We seek the pressure for which the calculated Young's modulus of ScN (rock salt) equals 426 GPa within 2 GPa. All runs use PBEsol in VASP. For this question, the available settings are 0, 1.5, 3 and 6 GPa only.

We begin at 0 GPa, which yields 396 GPa. An extreme setting was used first, and the value it produced is below the target. Because no setting lies further out, the search proceeds inward to 3 GPa, which gives 412 GPa. A straight line through the last two runs reaches the target at about 5.6 GPa. The nearest available setting is 6 GPa, which gives 427 GPa. The target is reached at 6 GPa, with 427 GPa, after three runs in total.